## Which of the films with (0001) faces has the target work function?

Which of 14 films with (0001) faces has a work function of 3.28 eV, within 0.07 eV? We calculate the work function one candidate at a time with PBE in Quantum ESPRESSO 7.5.

We already have the mean nearest-neighbour distance for all candidates from earlier calculations. Here they are:

| candidate | crystal structure | film | mean nearest-neighbour distance (Å) |
|---|---|---|---|
| La(0001) | P6_3/mmc | 6.1 Å | 3.5577 |
| Cd(0001) | hcp | 15.9 Å | 3.0324 |
| Rh2O3(0001) | R-3c | 4.7 Å | 1.9549 |
| Li(0001) | hcp | 5.1 Å | 2.9182 |
| Tl(0001) | hcp | 11.1 Å | 3.3937 |
| GaCu3(0001) | P6_3/mmc | 4.3 Å | 2.6147 |
| NiIr2(0001) | – | 13 Å, Ir at the surface | 2.5775 |
| Ge2Pb3(0001) | – | 15 Å, Ge at the surface | 3.1554 |
| NbMo2(0001) | CdI2 type | 14.0 Å | 2.6692 |
| Co(0001) | hcp | 17.8 Å | 2.4561 |
| NiPdIr(0001) | – | 13 Å, Pd at the surface | 2.5927 |
| ZnAl2(0001) | – | 7 Å, Al at the surface | 2.6325 |
| ScHf3(0001) | P6_3/mmc | 7.6 Å | 3.0624 |
| WPb2(0001) | P6_222 | 10.2 Å | 2.8843 |

Past results for films with (0001) faces point the way: a larger mean nearest-neighbour distance has mostly come with a smaller work function, and the choice follows from that.

We start with Cd(0001), which gives a work function of 3.82 eV. The result is too high, so the next mean nearest-neighbour distance should be larger. Tl(0001) has 3.3937 Å. It gives 3.42 eV. Following a straight line through the two latest results, we aim for a mean nearest-neighbour distance of about 3.5202 Å. That points to La(0001) (3.5577 Å), which gives 3.24 eV. This is the crystal we were looking for, so the search stops here.